We search 12 crystals that contain lutetium for one with a band gap of 4.75 eV, within 0.20 eV. One candidate at a time is calculated with rSCAN in VASP. The crystal structures were relaxed beforehand with a different method, PBE.

The table below lists the mean atomic mass of each candidate, which is already known.

<table>
<tr><th>candidate</th><th>mean atomic mass (u)</th></tr>
<tr><td>LuFeBi2O6 (R3)</td><td>74.5</td></tr>
<tr><td>La2LuYO6 (P3m1)</td><td>63.8</td></tr>
<tr><td>LuTaN2F2 (P-4m2)</td><td>70.3</td></tr>
<tr><td>LuMn2Sb2 (P-3m1)</td><td>105.7</td></tr>
<tr><td>LaLuAl2O6 (P-3m1)</td><td>46.4</td></tr>
<tr><td>LuYO3 (P3m1)</td><td>62.4</td></tr>
<tr><td>LaLuAl2O6 (Imm2)</td><td>46.4</td></tr>
<tr><td>LuInO3 (I4/mcm)</td><td>67.6</td></tr>
<tr><td>LuAlO3 (R3c)</td><td>50.0</td></tr>
<tr><td>LaLuY2O6 (Cm)</td><td>58.8</td></tr>
<tr><td>NaLuO2 (I4_1/amd)</td><td>57.5</td></tr>
<tr><td>Lu2ZrS2N2 (P-6m2)</td><td>76.2</td></tr>
</table>

Among crystals that contain lutetium, a higher mean atomic mass mostly goes with a smaller band gap, as earlier results show. We use this to choose among the candidates. The first calculation is for LuFeBi2O6 and gives 1.91 eV. The result is below the target. The next choice is a crystal with a lower mean atomic mass: LuAlO3, at 50.0 u. It gives 5.93 eV. Linear estimate from the last two results: mean atomic mass about 57.2 u. The nearest remaining candidate, NaLuO2 at 57.5 u, gives 4.94 eV. The result lies within the tolerance around the target, which makes this crystal the answer to the search.